### Matching a target maximum zone-centre phonon frequency without LO shift across crystals of three elements

Among 12 crystals of three elements, we look for one with a maximum zone-centre phonon frequency without LO shift of 380 cm⁻¹ within 30 cm⁻¹. PET-OMat-S calculations in UPET handle one candidate after the other.

Below, we list the mean atomic mass that is already known for each candidate.

| candidate | mean atomic mass (u) |
|---|---|
| FeCoNi2 (F-43m) | 58.0 |
| TiNbCo2 (P4/mmm) | 64.7 |
| Mg2ReB6 (P6/mmm) | 33.3 |
| CoNiPt (Imm2) | 104.2 |
| CuAuSb (Pmm2) | 127.4 |
| NiCu6Pt (P4/mmm) | 79.4 |
| Ti2TeS2 (I4_1md) | 57.5 |
| SiGe2C3 (Cm) | 34.9 |
| Ta6Si2B (P-62m) | 128.1 |
| Fe2CoPt (Pmm2) | 91.4 |
| Al2CoNi (I4/mmm) | 42.9 |
| Si2SnC3 (P6_3mc) | 35.2 |

The search draws on a trend from earlier results: crystals of three elements with a higher mean atomic mass mostly have a lower maximum zone-centre phonon frequency without LO shift.

First, we calculate Mg2ReB6 and obtain 819 cm⁻¹.

To bring the value down, the next candidate is TiNbCo2, with a higher mean atomic mass of 64.7 u. It gives 280 cm⁻¹.

The last two results, joined by a straight line, point to a mean atomic mass of about 58.9 u. Of the candidates left, FeCoNi2 lies closest with 58.0 u. It gives 250 cm⁻¹.

With FeCoNi2, the value moves away from the target, which shows that the mean atomic mass is not the only factor at work. To raise the value, the next candidate is Ti2TeS2, with a lower mean atomic mass of 57.5 u. It gives 370 cm⁻¹.

This crystal meets the target, and the search ends.